Among 13 crystals of space group Cmcm, the aim was to find one whose bulk modulus is 107 GPa, give or take 5 GPa. Each candidate was calculated in turn with MACE-MPA-0+D3(BJ), using MACE.

For each candidate, the formation energy is known from earlier work, and I've listed it below.

\begin{tabular}{lr}
\hline
candidate & formation energy (eV/atom) \\
\hline
SnPbO3 & -1.6388 \\
CdAgPO4 & -1.6998 \\
BaSrZr2O6 & -3.4669 \\
SiPbO3 & -2.0238 \\
LiAgS & -0.6919 \\
BaSrHf2O6 & -3.6240 \\
CaAgPO4 & -2.4004 \\
CuAgSe & -0.0175 \\
PbGeO3 & -1.5420 \\
CuAgS & -0.1051 \\
CsAgO & -0.8195 \\
MgAgPO4 & -2.1905 \\
SrAgPO4 & -2.3691 \\
\hline
\end{tabular}

Past results for crystals of space group Cmcm show the formation energy and bulk modulus moving in opposite directions for the most part, with a higher formation energy generally meaning a lower bulk modulus. That shaped the order of the search. The search began with BaSrHf2O6, giving 161 GPa. With the result too high, I turned to MgAgPO4, which has a higher formation energy (-2.1905 eV/atom), and obtained 113 GPa. A linear estimate based on the last two runs points to a formation energy of about -2.0113 eV/atom, so I took SiPbO3, whose formation energy of -2.0238 eV/atom is the nearest remaining. It gave 123 GPa. The result for SiPbO3 moved away from the target, against the rule of thumb, so the formation energy is clearly not all that counts. Since the result is above the target, I picked SnPbO3, whose formation energy is higher, at -1.6388 eV/atom. It came out at 87 GPa. A straight line through the last two results puts the target at a formation energy of about -1.8527 eV/atom. Of those left, CdAgPO4 comes nearest with -1.6998 eV/atom, and it gave 105 GPa. This crystal fits the target, so no further candidates needed checking.